Finding the pressure at which MgAg (CsCl type) reaches a target Young's modulus

We search for the pressure at which the Young's modulus of MgAg (CsCl type) equals 92.65 GPa within 2.00 GPa, using PBEsol in VASP 6.6.1. Runs can only be done at 0, 2.5, 5 and 10 GPa. Nothing in between is available.

A first run at 0 GPa gives a value of 83.64 GPa. Run 1 was at an end of the available range. The value was too low. The search continues on the one remaining side. Setting 2.5 GPa gives 92.30 GPa. That is close enough to the target of 92.65 GPa, so the search stops here after two runs.